For TiO2 (P4_2/mnm), we search for the thickness of a film with (001) faces that gives a mean nearest-neighbour distance of 1.859 Å within 0.001 Å. The calculations use Buckingham in LAMMPS. Only the settings 4.5, 5.9, 7.4 and 8.9 Å are open to calculation.

The search begins at 8.9 Å, where the result is 1.883 Å.

A first result above the target at the outermost setting leaves only one direction open. The search therefore turns to 7.4 Å and finds 1.875 Å.

The result approaches the target but does not reach it. A run further on, at 5.9 Å, gives 1.859 Å.

This lies within the tolerance of the target, so the search ends.